At which biaxial strain in the (10-10) plane does the mean nearest-neighbour distance of CdZnS2 (P3m1) reach 2.3907 Å, within 0.0010 Å? To answer this, we ran PBEsol calculations in VASP 6.6.1. The available runs cover 0, +1, +2 and +3 %, and nothing in between or beyond.

A first calculation at +2 % comes out at 2.3991 Å. So far the result is too high. We know that stretching a crystal usually moves its atoms apart, so the search moves to +1 %. That run gives 2.3908 Å. This is close enough to the target of 2.3907 Å, and the search ends after two runs.